From 11 crystals that contain calcium, find one with a maximum zone-centre phonon frequency without LO shift of 236.2 cm⁻¹, to within 30.0 cm⁻¹. Candidates are calculated singly with PBEsol in the unnamed plane-wave code.

The bulk modulus of each candidate is known from earlier calculations:

```
candidate,bulk modulus (GPa)
SrCaTa2O6 (P4/mmm),200
CaPb3Se2S2 (P4/mmm),57
Ca2ClF3 (R3m),51
CaCo2O6 (P-31m),120
CaPdBN (P4/nmm),133
CaMg2ZnCd2S6 (Cm),57
Ca2TaAlO6 (Fm-3m),188
Ca2In2O5 (C2/c),114
CaRu2O6 (P-31m),104
Ca3GeSe4 (Pmmm),54
CaCuSe2 (P4/mmm),57
```

Among crystals that contain calcium, a higher bulk modulus has mostly gone with a higher maximum zone-centre phonon frequency without LO shift in earlier results, so the search uses this as a guide.

The first candidate is CaCo2O6, with a maximum zone-centre phonon frequency without LO shift of 671.5 cm⁻¹.

That is too high, so a crystal with a lower bulk modulus comes next: Ca3GeSe4, with a bulk modulus of 54 GPa. It gives 229.7 cm⁻¹.

This is the crystal that was looked for, so the search ends here.